# Search for a chosen change in volume per atom among point defects in crystals that contain carbon

Which of 13 point defects in crystals that contain carbon has a change in volume per atom of 2.442 %, within 0.300 %? The change in volume per atom is calculated for one candidate at a time, with GFN1-xTB in tblite.

Earlier calculations provide the distance to the site's neighbours of all candidates. They are collected in the table below.

| candidate | crystal structure | defect | mean distance to neighbours (Å) |
|---|---|---|---|
| Si7SnC8 | Cm | 7.14% Bi | 2.178 |
| Ti4CN3 | Pm-3m | 6.25% Nb | 2.193 |
| SiC | P6_3mc | B-doped, −1.6% biaxial strain in the (0001) plane, cell of 32 atoms | 1.975 |
| LiCdC12 | P6/mmm | Hg-doped, cell of 56 atoms | 3.734 |
| HfTi4CN4 | R3m | 8.33% Se | 2.455 |
| Si4GeSnC4 | P3m1 | B-doped, cell of 30 atoms | 2.040 |
| Ti8CN3 | P-4m2 | S-doped, cell of 24 atoms | 2.319 |
| Ti2C | R-3m | P-doped, cell of 36 atoms | 2.388 |
| Si6GeC5 | Cm | As-doped, cell of 36 atoms | 2.015 |
| Ti5C2N3 | C2/m | P-doped, cell of 30 atoms | 2.342 |
| TaSi3C4 | P3m1 | 4.17% N | 2.054 |
| SiC7 | P-42m | B-doped, −1% biaxial strain in the (001) plane, cell of 32 atoms | 1.611 |
| SiGe5C6 | P31m | N-doped, cell of 36 atoms | 2.071 |

For point defects in crystals that contain carbon, earlier results link a larger distance to the site's neighbours with a larger change in volume per atom in most cases. The choice of the next candidate followed this rule. The search starts with B-doped Si4GeSnC4. The result is 1.133 %. The result is below the target. So the next candidate has a larger distance to the site's neighbours: S-doped Ti8CN3, at 2.319 Å. It gives 4.546 %. A straight line through the two latest results points to a distance to the site's neighbours near 2.147 Å. Si7SnC8 with 7.14% Bi has a distance to the site's neighbours of 2.178 Å, the closest among those left. The result is 2.233 %. This is the crystal that was looked for. No further crystals were checked.